### Finding the share of S replaced by Te that sets the bulk modulus of PbS (rock salt)

Worked exercise: using PBEsol in SIESTA, determine the share of S replaced by Te for which the bulk modulus of PbS (rock salt) equals 55 GPa to within 1 GPa. Runs are available at 0, 25, 50, 75 and 100 % only, so the answer must be sought among these settings.

We begin at 100 % and obtain 45 GPa. With the first run made at a limit of the range and its value too low, settings on only one side are left for consideration. 50 % is selected next. The result is 49 GPa. Since the last step helped without reaching the target, we carry on to 25 % and find 55 GPa. The value is now close enough to 55 GPa, and no further runs are needed.